Question: at which pressure does the basal-plane Drude plasma energy of Lu (hcp) reach 4.360 eV, within 0.030 eV? Calculations with PBEsol in the unnamed code are used to find out. Calculations are limited to 0, 2, 4 and 8 GPa.

The first setting tried is 0 GPa, which gives 3.727 eV. First run used the outermost setting, and the value was too low. That leaves settings on one side only. Next: 2 GPa, which gives 3.891 eV. Straight-line estimate: 7.7 GPa. The run at 8 GPa, nearest to it, yields 4.342 eV. This meets the target of 4.360 eV. Search ends.